Going through films with (11-20) faces to match an ionisation energy

Here we have 10 films with (11-20) faces, and we want the one whose ionisation energy is 6.037 eV, give or take 0.060 eV. The ionisation energy of each candidate gets calculated with SCAN in VASP 6.6.1, one after the other. Just so it's clear where the structures come from, they had been relaxed with PBEsol beforehand, not with the method used for these values.

We can write down the band gap for each candidate, since earlier calculations already give it:

```
candidate	crystal structure	film	band gap (eV)
GeTe(11-20)	R3m	6.2 Å	0.461
Sc3AlN4(11-20)	R-3m	6.2 Å	1.442
Al4C3(11-20)	R-3m	8.3 Å	1.158
Hg2SeS(11-20)	P3m1	8.5 Å	1.048
Al2SbAs(11-20)	R3m	8.4 Å	1.047
SnPbTeSe(11-20)	R3m	6.6 Å	0.441
BeO(11-20)	wurtzite	5.4 Å	6.606
LaYS3(11-20)	P3m1	9.0 Å	2.570
BiP(11-20)	R3m	6.1 Å	0.396
Al2GaInP4(11-20)	P3m1	3.9 Å	2.313
```

Because earlier results for films with (11-20) faces show a larger band gap mostly paired with a higher ionisation energy, the band gap guides which candidate to try. The first candidate is Al2SbAs(11-20), and it gives 5.290 eV. The result lies below the target. The next candidate therefore has a larger band gap, namely Al2GaInP4(11-20) at 2.313 eV, and gives 6.069 eV. So this is the crystal we were looking for.